## Tuning TiAs (P6_3/mmc) to a wanted density by varying the biaxial strain in the (0001) plane

To find the biaxial strain in the (0001) plane that brings the density of TiAs (P6_3/mmc) to 5.714 g/cm³ (within 0.010 g/cm³), I ran a series of PBE calculations with VASP. The choice is limited to -2, -1, 0, +1 and +2 %, so any answer has to be one of those.

The run at 0 % is the starting point, and it yields 5.841 g/cm³. At this point the result is too high. The physics helps here: stretching a crystal usually lowers its density. So +2 % is the sensible next step, and it returns 5.714 g/cm³. That meets the target within the tolerance, and the search ends here.